This search looks for the strain along [110] under uniaxial stress that gives CdPbF4 (P4/mmm) a band gap of 5.18 eV, with a tolerance of 0.01 eV. All runs use GLLB-SC in GPAW. Structures used here come from an earlier relaxation with PBE. The available settings are limited to -1.5, 0, +1.5 and +3 %.

A first calculation at 0 % yields 5.22 eV. With the result too high and only one run so far, a second is made at +3 %: 5.13 eV. A linear estimate from the last two results puts the target near +1.3 %. The closest setting is +1.5 %, which gives 5.18 eV. This is within the tolerance. The search ends after three runs.